The aim here is a transverse strain of 0.19 % for Hg (P6/mmm), accurate to 0.02 %, and the setting to vary is the strain along [0001] under uniaxial stress. All runs use PBE+D3 in CP2K. We should keep in mind that runs can only be made at the following settings: -1.6, -0.8, +0.8 and +1.6 %.

The first run, at +0.8 %, gives −0.11 %. The value so far is too low. Since a crystal that is stretched in one direction usually shrinks across it, the next setting should lie on the side this indicates, and so we take −0.8 %, which gives 0.10 %. If we draw a straight line through the last two points, it meets the target near −1.49 %. We take −1.6 %, the closest setting we have, and obtain 0.20 %. This result is within the tolerance, so the search is finished.